## Looking through crystals of space group P3m1 for the minimum direct gap we are after

We have 12 crystals of space group P3m1. We want one with a minimum direct gap of 0.533 eV, give or take 0.090 eV. Each candidate is calculated separately with revPBE in SIESTA 5.4.2.

We start from what earlier calculations give us. That is the formation energy of every candidate, listed below.

```
candidate	formation energy (eV/atom)
YGaN2	-0.8759
Pb2SeS	-0.5866
MgZnS2	-1.0529
YAlN2	-1.2769
CdZnS2	-0.6568
InAgPCl	-0.3912
YScN2	-1.7713
Cd2TeSe	-0.5379
Zn6TeS5	-0.6859
GaInN2	-0.1158
ScAlN2	-1.5325
Zn2Cd4TeS5	-0.6715
```

Among crystals of space group P3m1, earlier results link the two properties. A higher formation energy mostly comes with a smaller minimum direct gap. That guides the next choice. We start with CdZnS2. The result is 1.490 eV. Too high. We move to GaInN2, whose formation energy is higher at -0.1158 eV/atom. That gives 0.179 eV. Draw a straight line through the last two results. It puts the target at a formation energy of about -0.2619 eV/atom. Of the crystals left, InAgPCl comes nearest, at -0.3912 eV/atom. It gives 0.906 eV. Start with the rule that guided the search. Combined with our results, it says the formation energy should lie between -0.3912 eV/atom and -0.1158 eV/atom. Then compare that with the candidates still untried. There is no overlap. The nearest we came was 0.179 eV, for GaInN2. So we stop here without finding the crystal we wanted.